The goal is a minimum optical phonon frequency of 89.43 cm⁻¹ for ScAlGaN3 (P3m1), within 2.00 cm⁻¹. We vary the shear strain between [0001] and [11-20] and calculate with PBEsol in VASP. Calculations are available only at 0, +1.8, +3.6 and +5.4 %.

At 0 %, the result is 134.75 cm⁻¹. The search began at an end of the available settings. That result exceeds the target. The next candidate is +1.8 %, on the only side left. It yields 125.65 cm⁻¹. The change was in the right direction but too small. We go further, to +3.6 %, and obtain 111.46 cm⁻¹. A linear estimate from the last two runs gives about +6.4 %. We run at +5.4 %, the closest setting, and obtain 88.99 cm⁻¹. The tolerance is met, and the search ends here.